Search among 13 crystals with the fluorite structure for a density of 4.3 g/cm³ within 0.3 g/cm³, calculating one candidate at a time with MACE-MPA-0 in MACE. Known mean atomic mass of the candidates:

<table>
<tr><th>candidate</th><th>mean atomic mass (u)</th></tr>
<tr><td>TbH2</td><td>54</td></tr>
<tr><td>ScH2</td><td>16</td></tr>
<tr><td>SnO2</td><td>50</td></tr>
<tr><td>CO2</td><td>15</td></tr>
<tr><td>TiF2</td><td>29</td></tr>
<tr><td>NbH2</td><td>32</td></tr>
<tr><td>ZrS2</td><td>52</td></tr>
<tr><td>IrSn2</td><td>143</td></tr>
<tr><td>LuH2</td><td>59</td></tr>
<tr><td>CaCl2</td><td>37</td></tr>
<tr><td>NiAs2</td><td>70</td></tr>
<tr><td>TiSi2</td><td>35</td></tr>
<tr><td>NiSi2</td><td>38</td></tr>
</table>

The choice is guided by earlier results for crystals with the fluorite structure: where the mean atomic mass is higher, the density is mostly higher.

Start with LuH2. Its density is 9.4 g/cm³. This is too high, so a crystal with a lower mean atomic mass is taken next: CO2, whose mean atomic mass is 15 u. It gives 3.3 g/cm³. The last two results, joined by a straight line, reach the target at a mean atomic mass of approximately 22 u. The next candidate is therefore ScH2 (16 u), giving 2.9 g/cm³. With ScH2 the result moved away from the target. So mean atomic mass is not all that counts, and the search continues. With the value too low, NbH2 is chosen next for its higher mean atomic mass of 32 u. The calculation returns 6.7 g/cm³. By a straight line through the last two points, the target lies near 22 u in mean atomic mass. TiF2 (29 u) is nearest and gives 4.1 g/cm³. That meets the target. The search ends with this crystal after five runs.